# Biaxial strain in the (010) plane required for a given density in Zn4TeSe2S (Pm)

The search determines the biaxial strain in the (010) plane at which the density of Zn4TeSe2S (Pm) reaches 5.146 g/cm³ to within 0.010 g/cm³, using PBEsol calculations in VASP. The runs are restricted to -1.5, -0.75, 0, +0.75 and +1.5 %.

A first calculation at 0 % yields 5.245 g/cm³.
With the current value too high, the search moves to +1.5 %, because stretching a crystal usually lowers its density. This setting gives 5.146 g/cm³.
This is within the tolerance of the target, and the search ends.